### Adjusting the uniaxial strain along z to set the pressure of TiC (rock salt)

The question was at which uniaxial strain along z the pressure of TiC (rock salt) would reach -7.8 GPa, within 1.0 GPa. Calculations with PBEsol in the unnamed code were used to answer it. Only the settings -4.51, -0.52, +3.59 and +5.53 % were open to calculation.

A first run was made at +5.53 %. It gave -11.6 GPa.

So far the result had been too low. It is known that stretching a crystal lowers the pressure in it. The search therefore moved to +3.59 %, and this gave -8.2 GPa. Since the value was within the tolerance, the search concluded, having required two runs in all.